Finding the pressure that gives NiSi (Pnma) a chosen lattice parameter c

At which pressure does the lattice parameter c of NiSi (Pnma) reach 5.44 Å, within 0.01 Å? Calculations with PBEsol in SIESTA answer this. Calculations are available only at the following settings: 0, 2.5, 5 and 10 GPa.

We start at 2.5 GPa and obtain 5.48 Å.

The value so far is too high. Since pressure usually shortens the lattice parameters, the next setting should lie on the side this indicates, so we try 10 GPa. It gives 5.38 Å.

If we draw a straight line through the last two results, it meets the target near 5.5 GPa. We run at 5 GPa, the closest setting available, and obtain 5.44 Å.

That is close enough to 5.44 Å, and the search stops after three runs.